Locating the pressure at which Ba2ZrTiO6 (P4/mmm) reaches a target lattice parameter c

We search for the pressure at which the lattice parameter c of Ba2ZrTiO6 (P4/mmm) reaches 8.0895 Å within 0.0080 Å, using PBEsol calculations in VASP 6.6.1. The available settings are limited to 0, 3, 6 and 12 GPa.

We start at 0 GPa and obtain 8.1408 Å.

So far the result is too high. From physics, pressure usually shortens the lattice parameters. This points to 6 GPa, and the run gives 8.0527 Å.

A straight line through the last two runs reaches the target at about 3.5 GPa. The nearest available setting is 3 GPa, which gives 8.0950 Å.

The search therefore ends after three runs, since the result falls within the tolerance.